**Determination of the biaxial strain in the (001) plane at which Zr3HfO8 (P-4m2) attains a target band gap**

For Zr3HfO8 (P-4m2), the biaxial strain in the (001) plane giving a band gap of 3.972 eV, with a tolerance of 0.020 eV, was searched for. The calculations were carried out at the PBE level using Quantum ESPRESSO. For this search, computations are limited to the settings -1.5, -0.75, 0, +0.75 and +1.5 %.

The first run, at 0 %, gave 4.130 eV. The first value lies above the target. To establish which way to proceed, a second run was carried out at +1.5 %. The result was 3.838 eV. A straight line through the last two runs reaches the target at about +0.81 %. The nearest available setting, +0.75 %, was used next and gave 3.983 eV. The tolerance is met, and the search is concluded with three runs in total.

All runs described above are listed in the table below in the order in which they were performed.

| strain (%) | band gap (eV) |
|---|---|
| 0 | 4.130 |
| 1.5 | 3.838 |
| 0.75 | 3.983 |